### A search for a set band gap across crystals that contain aluminium

We search 12 crystals that contain aluminium for a band gap of 2.28 eV within 0.09 eV, running LDA in SIESTA 5.4.2 on one candidate after another. Earlier calculations give the mean nearest-neighbour distance of each candidate, as listed below.

| candidate | mean nearest-neighbour distance (Å) |
|---|---|
| AlGa6InO12 (P1) | 1.86 |
| Al3Ga3Sb2As3P (Cm) | 2.44 |
| Al2CuIr (P4/mmm) | 2.55 |
| NaAlSi (P4/nmm) | 2.71 |
| ZnAlPS (R3m) | 2.31 |
| AlIn5As2P4 (Cm) | 2.47 |
| Al2InN3 (C2/m) | 2.07 |
| ScAlAu2 (Heusler) | 2.79 |
| TaAlS4 (P-6m2) | 2.42 |
| InAlSb2 (R3m) | 2.69 |
| Ga3AlAs4 (Cm) | 2.44 |
| Ti2AlSb (Pmmm) | 2.81 |

Among crystals that contain aluminium, those with a larger mean nearest-neighbour distance mostly have a smaller band gap, according to earlier results. We use this to choose the next candidate. The first calculation, for TaAlS4, returns a band gap of 0.00 eV. Too low. The next choice is AlGa6InO12, with a smaller mean nearest-neighbour distance of 1.86 Å, and it returns 2.21 eV. That value meets the target, which identifies this crystal and ends the search.